This entry records a search among 10 crystals of space group Pmn2_1 for one with a mean nearest-neighbour distance of 1.992 Å, to within 0.020 Å. Candidates are calculated one after another using PET-OMat-S in UPET.

The following table gives the known mean atomic mass of each candidate.

| candidate | mean atomic mass (u) |
|---|---|
| Ag2As2PBr | 79.4 |
| GaCoAgSb | 89.6 |
| In2SbAs | 106.6 |
| Ti2NiPtSi2 | 67.6 |
| Fe3O2F4 | 30.6 |
| Cr2AsP | 52.5 |
| ScNbSn2 | 93.8 |
| VNiSiGe | 52.6 |
| CoAuGe2 | 100.3 |
| PtIrSi2 | 110.9 |

Previous results for crystals of space group Pmn2_1 point to a common tendency, namely that a higher mean atomic mass mostly accompanies a larger mean nearest-neighbour distance. This informs the choice. The search began with Ag2As2PBr. Its mean nearest-neighbour distance came out as 2.485 Å. Too high. Following the rule of thumb, Fe3O2F4 was chosen next for its lower mean atomic mass of 30.6 u, and it gave 1.991 Å. The result matches the target of 1.992 Å, so this is the crystal that was looked for. The search took two runs.